### Finding the share of Sc replaced by Al that gives YSc5N6 (P2/m) a chosen volume per atom

This part searches for a value of the share of Sc replaced by Al that brings the volume per atom of YSc5N6 (P2/m) to 9.3 Å³. Results within 0.1 Å³ count as a match. The method is PET-MAD-S 1.6, and the program is UPET. We were limited to runs at 0, 40, 60, 80 and 100 %.

The first run, at 80 %, gives 10.5 Å³. So far the value is too high. A single run cannot show the direction. The next run is at 100 %. It gives 9.3 Å³. The search ends here. The setting 100 % gives 9.3 Å³, which meets the target.